**Finding the shear strain between [110] and [001] at which Rh (fcc) reaches a target Fermi velocity**

Calculations at the r2SCAN level in the unnamed plane-wave code were used to locate the shear strain between [110] and [001] at which Rh (fcc) attains a Fermi velocity of 6.323 ×10⁵ m/s, to within 0.010 ×10⁵ m/s. Runs can be carried out only at 0, +2.25, +4.5 and +6.75 %, with no intermediate settings.

The search starts at 0 % with a result of 6.374 ×10⁵ m/s. With the first run placed at one end of the range of settings and its result too high, all remaining candidates lie on a single side. Among them, +2.25 % comes next, and it gives 6.321 ×10⁵ m/s. With this result inside the tolerance, the search stops, having taken two runs in total.